### TiVMnFe (P4mm): pressure needed for a given density

At which pressure does TiVMnFe (P4mm) have a density of 7.35 g/cm³? Tolerance 0.02 g/cm³. Runs use PBEsol in GPAW. The available settings are 0, 2.5, 5 and 10 GPa. Nothing in between can be run.

First run at 0 GPa: 7.25 g/cm³. So far the value is too low. We know that pressure raises the density. That points to 5 GPa, which gives 7.40 g/cm³.

By a straight line through the last two points, the target lies at about 3.3 GPa. The run at 2.5 GPa, the closest setting available, gives 7.32 g/cm³. 2.5 GPa and 5 GPa are neighbours, and the target of 7.35 g/cm³ falls between their results. Neither is close enough. The search ends without a match. Best is 2.5 GPa, at 7.32 g/cm³. Linear interpolation gives about 3.4 GPa for the target.